### Selecting from crystals that contain cadmium by band gap

The question here is which of the 11 crystals that contain cadmium comes to a band gap of 1.627 eV, to within 0.090 eV. Calculations are done one candidate at a time, with AM05 in VASP. Before these calculations, all geometries had been optimised using r2SCAN. The table below gives the known mean atomic mass for every candidate.

| candidate | structure | mean atomic mass (u) |
|---|---|---|
| CaCdBi4O12 | Pm | 66 |
| GaCdBiTe | R3m | 130 |
| AlCdBiTe | R3m | 119 |
| Cd2SiSnO6 | R3 | 47 |
| Zn3CdTe4 | P-43m | 102 |
| ScAlCdTe2S2 | C2 | 72 |
| La2CdSiO6 | R-3 | 51 |
| CdPb2Te2Se | I4/mmm | 143 |
| Cd3Te2S | Cm | 104 |
| ZnCd3Te4 | P-43m | 114 |
| CdCl2 | rutile | 61 |

The choice was guided by earlier results for crystals that contain cadmium: where the mean atomic mass is higher, the band gap is mostly smaller.

Zn3CdTe4 is calculated first and gives 0.985 eV. The value is below the target, so ScAlCdTe2S2 is chosen for its lower mean atomic mass of 72 u. Its result is 1.662 eV. The search ends with this crystal, whose result is within the tolerance.